## Target effective hole mass: a search over crystals that contain arsenic

This section looks for an effective hole mass of 0.810 mₑ among 12 crystals that contain arsenic, with a tolerance of 0.040 mₑ. Calculations use PBEsol in SIESTA and are done one by one.

The minimum direct gap of each candidate is known from earlier calculations:

| candidate | minimum direct gap (eV) |
|---|---|
| Cs3As2Cl9 (P-3m1) | 2.269 |
| Al4In4Sb5As3 (Pmm2) | 0.331 |
| Tl3AsO3 (R3m) | 1.798 |
| Al4SbAs3 (P-43m) | 0.713 |
| Al4Sb3As (P-43m) | 0.931 |
| Al5As3P2 (R3m) | 2.177 |
| Al5Sb2As3 (R3m) | 0.593 |
| AlIn6As2P5 (R3m) | 0.400 |
| Ga2CdSiAs4 (I-42m) | 0.320 |
| ZnSnAsP (I2_12_12_1) | 0.356 |
| AlB2As2P (P3m1) | 1.653 |
| AlGaAsP (Pmm2) | 1.421 |

For crystals that contain arsenic, a larger minimum direct gap mostly goes with a larger effective hole mass. The choice of candidate follows this.

1. Al4SbAs3 is calculated first. The effective hole mass is 0.190 mₑ.
2. The result falls short of the target. We move to Tl3AsO3, with a larger minimum direct gap of 1.798 eV, and get 1.158 mₑ.
3. Drawing a straight line through the last two results gives a minimum direct gap near 1.408 eV. Next is AlGaAsP, with 1.421 eV. It gives 0.222 mₑ.
4. The linear estimate for the minimum direct gap is about 1.658 eV. AlB2As2P comes closest among the remaining candidates, at 1.653 eV. Result: 0.304 mₑ.

Result: none found. The search rule and the data collected place the minimum direct gap of the wanted crystal between 1.653 eV and 1.798 eV. Every candidate not yet tried lies outside this range. The closest value was Tl3AsO3's, at 1.158 mₑ.